Question: which of 10 crystals of space group R-3m has a mean nearest-neighbour distance of 2.4913 Å, within 0.0200 Å? The mean nearest-neighbour distance is calculated for one candidate at a time with PET-OMat-S in UPET 0.3.1.

Already available for all candidates is the mean atomic mass, shown below.

| candidate | mean atomic mass (u) |
|---|---|
| FeNiAs4 | 69 |
| Pt | 195 |
| Ni4Pt | 86 |
| MgZnSe2 | 62 |
| Zr2HC | 49 |
| Li4InAuPb2 | 94 |
| ZnFe6Si | 54 |
| CdIr4 | 176 |
| GdTaP2Cl2 | 79 |
| AuBiS2 | 118 |

For crystals of space group R-3m, earlier results link a higher mean atomic mass to a larger mean nearest-neighbour distance in most cases. The choice of candidates follows that trend.

Run 1: Pt, with 2.7969 Å.

The value is above target. A lower mean atomic mass should help, so AuBiS2 (mean atomic mass 118 u) was run next and gives 2.7821 Å.

Too high. Moving to a lower mean atomic mass, the next candidate is Zr2HC (49 u), which gives 2.3201 Å.

On a linear estimate, the target corresponds to a mean atomic mass of about 75 u. Running GdTaP2Cl2, the closest remaining candidate at 79 u, gives 2.5967 Å.

A straight line through the last two results puts the target at a mean atomic mass of about 68 u. Of the remaining candidates, FeNiAs4 comes nearest (69 u), and it gives 2.4825 Å.

Target of 2.4913 Å met. This crystal is the one the search was after.